The aim of this part of the work was to locate the biaxial strain in the (001) plane for which the volume per atom of MoAsI (Pnma) equals 22.261 Å³ within a tolerance of 0.030 Å³. The calculations were carried out with PBE+D3(BJ) in VASP 6.6.1. Since runs are possible only at -1, -0.5, 0, +0.5 and +1 %, the answer is restricted to these values.

At 0 %, the initial run gives 22.162 Å³.
It is known that stretching a crystal usually gives it more volume. As the current result was too low, this pointed to +0.5 % as the next setting, and the run there gave 22.326 Å³.
No available setting reached the target of 22.261 Å³ within the tolerance. Although it lies between the results for the adjacent settings 0 % and +0.5 %, both miss it, with +0.5 % coming closest at 22.326 Å³. A straight line between the two results would reach the target at about +0.30 %.